The aim is to find, among 11 crystals that contain gallium, a crystal whose band gap is 1.0 eV, to within 0.1 eV. Candidates are calculated one after the other using RPBE in Quantum ESPRESSO. Each crystal structure had first been relaxed with PBE, and these calculations build on that. The table below gives the known mean atomic mass for each candidate.

| candidate | mean atomic mass (u) |
|---|---|
| Ba4TaGaO8 (C2/m) | 66.28 |
| AlGa2Sb3 (P3m1) | 88.62 |
| Ga2In2Sb3As (R3m) | 101.16 |
| AlGa2InO6 (Cm) | 37.72 |
| Ga3InP4 (R3m) | 55.99 |
| Ga2Cu (CdI2 type) | 67.66 |
| ScGa2BN4 (Pm) | 31.41 |
| AlGa2N3 (P3m1) | 34.74 |
| Ga2In2Bi3As (R3m) | 133.87 |
| ScAlGa2O6 (Cm) | 30.74 |
| ScGaN2 (C2/m) | 35.67 |

The choice here is guided by earlier results for crystals that contain gallium, where a higher mean atomic mass has mostly come with a smaller band gap. Starting with ScGaN2, the calculation gives 1.3 eV. Since the result is above the target, a crystal with a higher mean atomic mass comes next. AlGa2InO6, at 37.72 u, gives 2.2 eV. AlGa2InO6 breaks the rule of thumb, moving away from the target. So the mean atomic mass is only a rough guide, and the search goes on from here. Since the result is above the target, a crystal with a higher mean atomic mass comes next. Ga2Cu, at 67.66 u, gives 0.0 eV. A linear estimate from the last two results points to a mean atomic mass of about 54.05 u. Ga3InP4, at 55.99 u, is the nearest of those left, and its result is 1.0 eV. This is the crystal that was being looked for, so the search ends here.